The aim is to find, among 8 germanium-doped crystals that contain selenium, one with a substitution energy of 4.173 eV, give or take 0.050 eV. Candidates are calculated one by one with r2SCAN+D3(BJ) in the unnamed code. Earlier calculations already give the change in volume per atom of each candidate:

```
candidate    crystal structure                      defect  change in volume (%)
Bi4Se3                    R-3m  Ge-doped, cell of 28 atoms                -1.511
GaIn2Se3                    P1  Ge-doped, cell of 36 atoms                 0.324
WSe2                  P6_3/mmc  Ge-doped, cell of 54 atoms                 0.998
InBi3Se6                    Cm  Ge-doped, cell of 30 atoms                -1.483
GaIn3Se3S                 P3m1  Ge-doped, cell of 32 atoms                 0.720
AlGa7Se5S3                P3m1  Ge-doped, cell of 48 atoms                 0.397
Ga2AgAsSe2               I-4m2  Ge-doped, cell of 30 atoms                 0.935
GaIn3Te2Se2               P3m1  Ge-doped, cell of 32 atoms                -0.632
```

The choice is guided by a trend seen earlier for germanium-doped crystals that contain selenium: those with a larger change in volume per atom tend to have a higher substitution energy. We start with Ge-doped InBi3Se6. Its substitution energy comes out at 0.931 eV. That is too low, so a crystal with a larger change in volume per atom is next: Ge-doped WSe2, whose change in volume per atom is 0.998 %. It gives 4.154 eV. This crystal meets the target, so the search is done.